Target: an ionisation energy of 4.580 eV, within 0.050 eV, from a pool of 10 films that contain sulfur. Each run covers one candidate, using r2SCAN+rVV10 in the unnamed code. The table below lists the mean nearest-neighbour distance for each candidate, as known from earlier calculations.

```
candidate,crystal structure,film,mean nearest-neighbour distance (Å)
CdSO4(100),Pmn2_1,13.0 Å,1.6014
Pb3SeS2(010),Immm,12.0 Å,2.7634
PdS2(010),Pbca,5.6 Å,2.1521
Cu2GeSe2S(100),Cmc2_1,11.5 Å,2.2713
Zn4TeSe2S(11-20),P3m1,10.0 Å,2.3839
LiNiSO(11-20),P3m1,6.0 Å,1.9287
PbS(001),rock salt,9.0 Å,2.8700
CdPbSeS(11-20),R3m,10.4 Å,2.6083
Bi2SO2(100),Pnnm,7.6 Å,2.2727
InAgS2(100),Pna2_1,10.5 Å,2.4358
```

The choice is guided by earlier results for films that contain sulfur: where the mean nearest-neighbour distance is larger, the ionisation energy is mostly lower. A first run on CdSO4(100) yields 7.916 eV. Above target, so we choose a larger mean nearest-neighbour distance. PbS(001) (2.8700 Å) gives 4.587 eV. This crystal is the one sought, so the search ends after two runs.